We are looking for a crystal among 10 crystals of the Cu3Au type with a maximum atomic spin moment of 3.5 μB, give or take 0.1 μB. Each candidate is calculated in turn with r2SCAN in VASP.

The table below lists the volume per atom for each candidate, as found in earlier calculations.

```
candidate  volume per atom (Å³)
Co3Mo                     11.31
CoNi3                     10.58
EuSn3                     26.71
Fe3Ge                     12.31
FeCo3                     11.05
Fe3Sn                     14.00
FePt3                     14.73
Fe3Si                     11.62
V3Zn                      13.43
GaNi3                     11.09
```

To choose among the candidates, we lean on earlier results for crystals of the Cu3Au type. In those, a larger volume per atom mostly came with a larger maximum atomic spin moment.

The first candidate is Co3Mo, and its maximum atomic spin moment comes out as 0.5 μB.

That is too low. The next candidate, FePt3, has a larger volume per atom (14.73 Å³) and gives 3.5 μB.

This is close enough to the target of 3.5 μB, so the search ends with this crystal after two runs.